I looked for a crystal among 16 crystals of two elements with a mean nearest-neighbour distance of 2.2390 Å within 0.0500 Å, calculating one candidate at a time with LDA in VASP. The table gives the known mean atomic mass of each candidate.

| candidate | structure | mean atomic mass (u) |
|---|---|---|
| ScN | P6_3/mmc | 29.5 |
| OsP2 | Pnnm | 84.1 |
| BN | Fmm2 | 12.4 |
| SiO2 | Fd-3m | 20.0 |
| VO2 | rutile | 27.6 |
| FeSi | CsCl type | 42.0 |
| SiGe | Pmna | 50.4 |
| SiGe | P-3m1 | 50.4 |
| CoW | P4/mmm | 121.4 |
| Ru3Si2 | P-3m1 | 71.9 |
| TiMo3 | P4/mmm | 83.9 |
| ZnAl2 | CdI2 type | 39.8 |
| Y2O3 | P-3m1 | 45.2 |
| PdPt | R-3m | 150.8 |
| Nb2O5 | I4/mmm | 38.0 |
| BaGe | Cmcm | 105.0 |

In earlier results for crystals of two elements, the mean nearest-neighbour distance was mostly larger where the mean atomic mass was higher. I took this as the guide for the search. I started with CoW. Its mean nearest-neighbour distance comes out as 2.5914 Å. Since the value is too high, the next choice is OsP2, whose mean atomic mass is lower at 84.1 u. The result is 2.2707 Å. This is the crystal I was looking for, so the search ends here.